**Reaching a target density in InCuAg2 (P3m1) by varying the pressure**

Which pressure gives InCuAg2 (P3m1) a density of 9.598 g/cm³, within 0.030 g/cm³? We find out by calculation with r2SCAN in VASP 6.6.1. Only the settings 0, 2, 4 and 6 GPa are open to us.

We begin at 0 GPa. The result is 9.190 g/cm³. So far the value is too low. We know that pressure raises the density. The search therefore moves to 2 GPa. The result is 9.408 g/cm³. The last two runs define a straight line. That line hits the target at roughly 3.7 GPa. The run at 4 GPa, the nearest setting, gives 9.603 g/cm³. The target was 9.598 g/cm³. This result lies within the tolerance, so we stop after three runs.

The table lists every run described above, in the order in which it was made.

| pressure (GPa) | density (g/cm³) |
|---|---|
| 0 | 9.190 |
| 2 | 9.408 |
| 4 | 9.603 |